The aim is to find the biaxial strain in the (110) plane at which AlBP2 (P-4m2) has a maximum zone-centre phonon frequency without LO shift of 675.73 cm⁻¹, to within 0.70 cm⁻¹. The runs use PBEsol in Quantum ESPRESSO. The settings available for the runs are -2.25, -1.5, -0.75 and 0 %, and no others.

The search opens with a run at 0 %, which gives 667.16 cm⁻¹.

The value from the first run, made at the extreme setting, is too low. With only one direction left, we take -1.5 % next. The result is 676.19 cm⁻¹.

With 676.19 cm⁻¹ at -1.5 %, the target is met. In total we needed two runs.

Interpolated between the results, the setting for exactly 675.73 cm⁻¹ is about -1.424 %.